Which of 13 crystals that contain gallium has a minimum direct gap of 3.3 eV, within 0.1 eV? To answer this, the candidates are calculated one at a time with WC in SIESTA 5.4.2. These calculations start from structures relaxed with PBEsol. The table below lists the mean atomic mass of each candidate. These values are already known.

| candidate | structure | mean atomic mass (u) |
|---|---|---|
| AlGa7N8 | P3m1 | 39.19 |
| Al2Ga2GeO8 | C2/m | 30.31 |
| VGaC2 | P6_3mc | 36.17 |
| GaAlN2 | R-3m | 31.18 |
| YScGaN3 | Imm2 | 40.93 |
| MgScGaO4 | R3m | 29.00 |
| Ga2InN3 | Cmc2_1 | 49.38 |
| Ga5As4P | R3m | 67.93 |
| ScGaN2 | R-3m | 35.67 |
| GaAlP2 | P-4m2 | 39.66 |
| GaInAsP | P3m1 | 72.61 |
| AlGa2Sb2As | Imm2 | 80.81 |
| Ga3AlAs4 | P3m1 | 66.98 |

For crystals that contain gallium, a higher mean atomic mass mostly goes with a smaller minimum direct gap. The search uses this as a guide.

The first candidate is Ga3AlAs4. Its minimum direct gap comes out as 0.6 eV. The result is too low. The next candidate is MgScGaO4, with a lower mean atomic mass of 29.00 u. It gives 3.3 eV. So this crystal meets the target of 3.3 eV. The search stops.